Finding the biaxial strain in the (001) plane that gives Nb2P5 (Pnma) a target in-plane stress

Goal: the biaxial strain in the (001) plane at which Nb2P5 (Pnma) has an in-plane stress of -3.32 GPa, within 0.30 GPa. Calculations with PBE in GPAW 26.7.0. Runs are possible only at -1, -0.5, +0.5 and +1 %.

Start at +0.5 %, giving 1.51 GPa. The value is too high. Since more stretching needs more tensile stress, the next setting is -0.5 %, which gives -1.56 GPa. A straight line through the last two runs reaches the target near -1.07 %. The nearest available setting is -1 %, which gives -3.16 GPa. This is within tolerance, and the search ends after three runs.

Below is every run from this text, in run order.

```
strain (%)	in-plane stress (GPa)
0.5	1.51
-0.5	-1.56
-1	-3.16
```